At which biaxial strain in the (001) plane does the density of W (bcc) come to 19.307 g/cm³? We accept results within 0.050 g/cm³. The calculations use PBE in CP2K. Only the following settings are possible for the runs: -2, -1, 0, +1 and +2 %.

The first run is at 0 %. It gives 19.058 g/cm³.

It is known that stretching a crystal usually lowers its density. The current value is too low, so the next setting was -2 %. This run gave 19.511 g/cm³.

A linear estimate from the last two runs gives about -1.1 %. The closest setting we have is -1 %. The run there gives 19.284 g/cm³.

So the target of 19.307 g/cm³ is met within the tolerance. It took three runs.